To identify which of 15 crystals that contain indium has a shear modulus of 63.7 GPa, within 3.0 GPa, candidates are calculated singly with PBEsol in Quantum ESPRESSO 7.5. The table lists the mean nearest-neighbour distance of the candidates, as obtained in earlier calculations.

```
candidate,structure,mean nearest-neighbour distance (Å)
Al2InSbAs2,I-4m2,2.541
Zn2InPN4,I-4,1.817
In2O3,R-3c,2.125
Al2GaInO6,P-3m1,1.915
AlGaInP3,Imm2,2.396
Y2ScInN4,R3m,2.332
AlIn4P5,I-4m2,2.493
Sc2AlInO6,R3,1.978
YAl2InO6,P-3m1,1.934
InTe,Immm,2.911
GaInO3,P6_3/mmc,1.990
GaIn3N4,P-43m,2.041
La3In,Cu3Au type,3.510
InCdAsS,R3m,2.557
InBSbP,R3m,2.187
```

As a guide, earlier data on crystals that contain indium show that the shear modulus is mostly lower for those whose mean nearest-neighbour distance is larger.

Candidate 1 is Zn2InPN4, and the result is 84.0 GPa. Too high. Moving to a larger mean nearest-neighbour distance, the next candidate is InBSbP (2.187 Å), with a result of 46.5 GPa. A straight line through the last two results puts the target at a mean nearest-neighbour distance of about 2.017 Å. Of the remaining candidates, GaIn3N4 comes nearest (2.041 Å) and gives 61.5 GPa. This crystal therefore meets the criterion, and the search stops after three runs.